Our goal is a density of states near the Fermi level of 0.600 states/eV per atom, within 0.020 states/eV per atom, among 9 crystals that contain ruthenium. We compute the density of states near the Fermi level of one candidate after another with PBEsol in the unnamed code.

The next table collects the mean nearest-neighbour distance for each candidate, as found in earlier calculations.

```
candidate,structure,mean nearest-neighbour distance (Å)
CoCuPtRu,P4mm,2.5475
CoRu6Mo3,P3m1,2.6160
NiRuSi2,P4mm,2.3312
Nb4Ru2CN,P-3m1,2.2997
AlRuBi2O6,P4/mmm,2.0527
RuW3CN3,P3m1,2.1034
SrRuS3,Imma,2.4597
Sc3RuC4,Immm,1.8711
LaRu2P2,I4/mmm,2.4948
```

Earlier results on crystals that contain ruthenium point to a trend: where the mean nearest-neighbour distance is larger, the density of states near the Fermi level is mostly higher. This trend guides the choice.

We begin the search with CoRu6Mo3 and obtain 0.976 states/eV per atom. Too high. A smaller mean nearest-neighbour distance should help, so we try Nb4Ru2CN (2.2997 Å) and get 0.666 states/eV per atom. That is too high, so we turn to a crystal with a smaller mean nearest-neighbour distance: RuW3CN3, with 2.1034 Å. It gives 0.607 states/eV per atom. This is the crystal we are looking for, so the search stops here.